For P (black phosphorus), the isotropic strain is varied until the volume per atom reaches 20.31 Å³ within 0.02 Å³, with each run calculated by r2SCAN+rVV10 in the unnamed code. At settings other than -1.65, -0.32, 0, +1.01 and +1.08 %, no runs could be done.

We start at 0 %, which gives 19.71 Å³. Up to this point the value was too low. It is known that a stretched lattice has more volume per atom, so the search moved to +1.01 % and obtained 20.31 Å³. This is within the tolerance, so the search ended after two runs.